**Finding a target defect formation energy among point defects in crystals that contain tungsten**

Which of 11 point defects in crystals that contain tungsten has a defect formation energy of 2.34 eV, within 0.20 eV? The defect formation energy is calculated for one candidate at a time with rev-vdW-DF2 in CP2K 2026.2.

From earlier calculations, the maximum shift of a host atom values are as follows.

```
candidate  crystal structure                                                      defect  max. shift of a host atom (Å)
NbW2Si5Ge                 Cm  Ge-on-W antisite (next to 2 Ge and 8 Si), cell of 27 atoms                           0.16
TaWS4                  P-6m2                                 W vacancy, cell of 23 atoms                           0.09
WMoSe4                 P-6m2                 Se vacancy (next to 3 Mo), cell of 23 atoms                           0.06
W3Se2S4                 P3m1            Se-on-S antisite (site 4 of 4), cell of 36 atoms                           0.04
WS2                 P6_3/mmc                                 W vacancy, cell of 23 atoms                           0.08
NbWMo2S8                Pmm2            W-on-Mo antisite (site 2 of 2), cell of 24 atoms                           0.01
WMoTe2Se2              P-6m2                                Se vacancy, cell of 23 atoms                           0.07
W4Si5Ge3                Amm2  Si-on-W antisite (next to 2 Ge and 8 Si), cell of 24 atoms                           0.21
ZrW2             cubic Laves                          W-on-Zr antisite, cell of 24 atoms                           0.02
WMoSe3S                 P3m1                          Se-on-W antisite, cell of 24 atoms                           0.17
W2Mo2SeS7                 Pm            S-on-Mo antisite (next to 6 S), cell of 24 atoms                           0.07
```

The choice follows a trend seen in earlier results for point defects in crystals that contain tungsten: where the maximum shift of a host atom is larger, the defect formation energy is mostly higher.

Run 1 is the W vacancy in WS2. Its defect formation energy is 3.17 eV. The value is above the target, so the Se vacancy in WMoSe4 comes next. Its maximum shift of a host atom, 0.06 Å, is smaller, and its result is 3.08 eV. Too high. The next choice is the Se-on-S antisite in W3Se2S4, whose maximum shift of a host atom is smaller at 0.04 Å. It yields 0.72 eV. The search ended without a match. The wanted crystal should have a maximum shift of a host atom between 0.04 Å and 0.06 Å. None of the untried candidates lies in this interval. Closest: the Se vacancy in WMoSe4, with 3.08 eV.